We are looking for a crystal with a minimum direct gap of 3.89 eV, within 0.10 eV, among 13 crystals of space group I-4. The minimum direct gap of each candidate is calculated with r2SCAN in the unnamed code, one by one. The table below collects the formation energy of each candidate, taken from earlier calculations.

```
candidate   formation energy (eV/atom)
Zr2TiGeO8                        -3.17
MgCdSi2P4                        -0.41
LiAl2AgTe4                       -0.65
MgCdGe2P4                        -0.29
Sc2TaNbO8                        -3.38
CdAgAuSiS4                       -0.49
YV2InO8                          -2.75
MgAg2GeSe4                       -0.55
Sc2TaVO8                         -3.27
MgCdSn2P4                        -0.30
GeSnS4                           -0.43
GaAuSnS4                         -0.47
Mg4BeSe5                         -1.34
```

The choice is guided by a pattern seen earlier in crystals of space group I-4. Those whose formation energy is higher mostly have a smaller minimum direct gap. The first candidate is CdAgAuSiS4, with a minimum direct gap of 1.06 eV. The result is below the target, so we turn to a crystal with a lower formation energy, namely Sc2TaNbO8 (-3.38 eV/atom), which gives 4.19 eV. The linear estimate from the last two results is a formation energy of about -3.10 eV/atom. That makes Zr2TiGeO8, with -3.17 eV/atom, the nearest remaining match, and it gives 3.95 eV. The answer is Zr2TiGeO8, at 3.95 eV, found in three runs.